Screening crystals that contain zinc for a given minimum direct gap

The aim is to find, among 14 crystals that contain zinc, a crystal with a minimum direct gap of 2.527 eV, to within 0.100 eV. Each candidate is calculated in turn with HSE06 in VASP 6.6.1. The geometries come from an earlier relaxation with PBEsol.

The mean atomic mass is already known for each candidate, as listed below.

| candidate | mean atomic mass (u) |
|---|---|
| ZnS (R3m) | 49 |
| ZnCdO2 (P-4m2) | 52 |
| ZnS (wurtzite) | 49 |
| Mg3ZnO4 (R-3m) | 25 |
| MgZn2O3 (I4/mmm) | 34 |
| MgZnCdO3 (P-3m1) | 42 |
| Zn2Cd2Te2SeS (P3m1) | 90 |
| ZnCdTeSe (P3m1) | 96 |
| HfZnN2 (I4_1/amd) | 68 |
| Zn5Te2Se2S (R3m) | 77 |
| Ba2ZnN2 (I4/mmm) | 74 |
| ZnCd3Se2S2 (Cm) | 78 |
| ZnCdTeSe (Pmm2) | 96 |
| ZnCdSe2 (Cm) | 84 |

Within crystals that contain zinc, earlier results link a higher mean atomic mass to a smaller minimum direct gap in most cases. I let this steer the search.

I start with MgZn2O3, which gives 4.447 eV. Too high. I pick Ba2ZnN2, with a higher mean atomic mass of 74 u, and get 1.258 eV. A linear estimate places the target at about 58 u in mean atomic mass. Among the remaining crystals, ZnCdO2 (52 u) is nearest. Its result is 1.451 eV. Too low. I pick MgZnCdO3, with a lower mean atomic mass of 42 u, and get 2.587 eV. The result is close enough to 2.527 eV. I take this crystal as the answer.